Question: which of 10 crystals of space group P2/m has a formation energy of -0.85 eV/atom, within 0.05 eV/atom? The formation energy is calculated for one candidate at a time, with PET-MAD-S 1.6 in UPET. Known mean nearest-neighbour distance values for the candidates, from earlier calculations:

| candidate | mean nearest-neighbour distance (Å) |
|---|---|
| Hf3Mo3CN5 | 2.16 |
| LaLuF6 | 2.27 |
| Hf3Ti3CN5 | 2.18 |
| Ti2TaNbN4 | 2.13 |
| ZrTi2NbN4 | 2.16 |
| Na2LiBi3S6 | 2.72 |
| AlSbP2Br2 | 2.47 |
| MgInTe2I | 2.88 |
| AlCdS2Cl | 2.44 |
| TaMo3N4 | 2.19 |

Guide for the choice: in earlier results for crystals of space group P2/m, mean nearest-neighbour distance and formation energy mostly rise together.

Starting with MgInTe2I, the formation energy comes out at -0.61 eV/atom. Since the value is too high, a crystal with a smaller mean nearest-neighbour distance is chosen next. This is Na2LiBi3S6, with 2.72 Å, and it gives -0.82 eV/atom. It meets the target of -0.85 eV/atom. This is the crystal sought.